## What biaxial strain in the (0001) plane brings the mean nearest-neighbour distance of AlGaBiSb (P3m1) to a target value

The question is at which biaxial strain in the (0001) plane the mean nearest-neighbour distance of AlGaBiSb (P3m1) reaches 2.7119 Å, within 0.0020 Å. I answered it with calculations using PET-OMat-S in UPET 0.3.1. Runs were only possible at -1.5, -0.75, 0, +0.75 and +1.5 %, so the answer is limited to those points.

First try: 0 %, which gives 2.7280 Å. So far the result is too high, and stretching a crystal usually moves its atoms apart. That points to -0.75 %, and running it gave 2.7205 Å. Drawing a straight line through the last two points puts the target near -1.61 %. At -1.5 %, the closest setting available, the result is 2.7118 Å. That meets the target: -1.5 % gives 2.7118 Å, after three runs.